It is to be determined at which biaxial strain in the (0001) plane the density of states near the Fermi level of TiNbTeSe3 (P3m1) reaches 0.834 states/eV per atom, within 0.008 states/eV per atom. This is answered by calculations with rev-vdW-DF2 in VASP 6.6.1. Calculations can be performed only at -1.5, -0.75, 0, +0.75 and +1.5 %.

A first calculation at 0 % yields 0.873 states/eV per atom.

Because a single run gives no indication of how the setting should be changed to lower the value, a second run is performed at -0.75 %. The result is 0.834 states/eV per atom.

The target is thereby met within the tolerance, so no further runs are made.